The search covers 10 crystals of space group P3m1 for a band gap of 0.395 eV ± 0.050 eV. Each candidate is calculated separately with AM05 in SIESTA. Before the calculations, each structure was relaxed with PBEsol.

The table gives the known mean atomic mass of every candidate.

\begin{tabular}{lr}
\hline
candidate & mean atomic mass (u) \\
\hline
GaAl3N4 & 25.8 \\
ZrHfTiN3 & 59.9 \\
ZrHfTaN3 & 82.1 \\
GaInSb2 & 107.0 \\
AlGa3In2Sb6 & 99.7 \\
AlGa3In2P6 & 54.3 \\
GaInN2 & 53.1 \\
ScBiO3 & 60.4 \\
AlGa3In2N6 & 45.8 \\
AlGa3In2As6 & 76.3 \\
\hline
\end{tabular}

In earlier results for crystals of space group P3m1, the mean atomic mass and the band gap mostly move in opposite directions. A candidate with a higher mean atomic mass is therefore expected to have a smaller band gap.

ZrHfTiN3 is calculated first and gives 0.000 eV.

GaInN2 follows, chosen for its lower mean atomic mass of 53.1 u. Result: 0.407 eV.

With this result inside the tolerance, this crystal is the answer. The search ends.